We searched for the biaxial strain in the (001) plane that gave AlNi3C (Pm-3m) a mean nearest-neighbour distance of 2.031 Å, within 0.002 Å. The calculations used PBE in VASP. Runs were possible only at -2.25, -1.5, -0.75 and 0 %.

A first run at 0 % came out at 2.043 Å. The current value was too high. The next step followed from the fact that stretching a crystal usually moves its atoms apart. We chose -1.5 %. It gave 2.021 Å.

The linear estimate from the last two runs was about -0.82 %. The nearest setting we could use was -0.75 %. There the value was 2.032 Å. The target was 2.031 Å, and this result fell within the tolerance. The search ended.

The table below lists all runs in the order they were made.

| strain (%) | mean nearest-neighbour distance (Å) |
|---|---|
| 0 | 2.043 |
| -1.5 | 2.021 |
| -0.75 | 2.032 |